# Finding the pressure at which SiS2 (P2_1/c) reaches a set density

This search finds the pressure that gives SiS2 (P2_1/c) a density of 2.523 g/cm³, within 0.030 g/cm³. Each run is an rVV10 calculation in VASP. Calculations are available only at 0, 2, 4 and 8 GPa.

At 0 GPa, the first run yields 2.219 g/cm³. The value so far is too low. Since pressure raises the density, the next run uses 2 GPa, which gives 2.399 g/cm³.

By a linear estimate the target lies at about 3.4 GPa. The run at 4 GPa, the nearest setting, gives 2.529 g/cm³. The value falls within the tolerance, and no further runs are needed.